Here we search 16 crystals that contain oxygen for an exciton binding energy of 1.38 eV, allowing 0.04 eV either way. Every calculation is an HSE06+BSE run in VASP 6.6.1, made for one candidate before moving on. The crystal structures had been relaxed beforehand with PBEsol. The table below gives the refractive index at 589 nm with excitons of each candidate, taken from earlier calculations.

| candidate | refractive index at 589 nm, with excitons |
|---|---|
| MgTa2O6 (C2/m) | 2.095 |
| MgHfAl2O6 (R3) | 1.974 |
| SiO2 (P4_12_12) | 1.524 |
| HfTiO4 (P2_1/m) | 1.978 |
| SrTiO3 (R3c) | 2.473 |
| Mg2GeO4 (I-42d) | 1.746 |
| SiO2 (rutile) | 1.784 |
| SiO2 (C222_1) | 1.550 |
| KTaO3 (R-3) | 1.950 |
| ZrHfO4 (P2_1/m) | 1.856 |
| BaSrTi2O6 (Imm2) | 2.466 |
| SrZrO3 (R3c) | 2.113 |
| MgSc2HfO6 (R3) | 2.105 |
| TiZnO3 (R-3) | 2.421 |
| HfSnO4 (P2_1/m) | 1.837 |
| MgNb2O6 (C2/m) | 2.171 |

We are guided by earlier results for crystals that contain oxygen: within this group, a higher refractive index at 589 nm with excitons mostly goes with a smaller exciton binding energy.

Starting with ZrHfO4, the calculation gives 0.97 eV. That is too low, so we turn to a crystal with a lower refractive index at 589 nm with excitons: SiO2 (P4_12_12), whose refractive index at 589 nm with excitons is 1.524. It gives 1.38 eV. That matches the target of 1.38 eV, so this crystal is the one sought.